The task: find one of 10 crystals of space group P3m1 that contain silicon whose elastic constant C12 is 144 GPa, within 5 GPa. We calculate candidates one by one with PET-OMat-S in UPET 0.3.1. Earlier calculations give the formation energy of each candidate. The table lists them.

```
candidate,formation energy (eV/atom)
CoNi2Mo2Si4,-0.09
Si3Pb2C5,0.69
Si4GeSn2C5,0.35
Si2Sn3C3,0.61
VGaSiC,0.51
Co5Ni3SiGe3,-0.22
VMoSi2C4,0.07
Si5Ge2Sn5,0.19
Si7GeC8,-0.17
Si5Ge5Pb2,0.20
```

We draw on earlier results for crystals of space group P3m1 that contain silicon. In these, a higher formation energy mostly means a lower elastic constant C12. That steers the choice.

Co5Ni3SiGe3 goes first. It gives 224 GPa. Too high. Si5Ge5Pb2 has a higher formation energy, 0.20 eV/atom. Its result is 30 GPa. We draw a straight line through the last two points. It predicts the target near a formation energy of −0.05 eV/atom. The closest remaining candidate is CoNi2Mo2Si4 (−0.09 eV/atom). Its result is 145 GPa. This crystal meets the target. No further calculation is needed.